The density of AlAg (Cmmm) should come to 6.852 g/cm³ (tolerance 0.030 g/cm³). The pressure is varied, and each setting is calculated with r2SCAN in VASP. The available settings are 0, 2.5, 5 and 10 GPa, and no others can be run.

Beginning with 0 GPa, the value comes out at 6.688 g/cm³.

Pressure raises the density. With the value too low, that points to 5 GPa as the next setting. Result: 7.006 g/cm³.

A straight line through the last two runs reaches the target at about 2.6 GPa. The nearest available setting is 2.5 GPa, which gives 6.855 g/cm³.

This meets the target of 6.852 g/cm³. Search ends.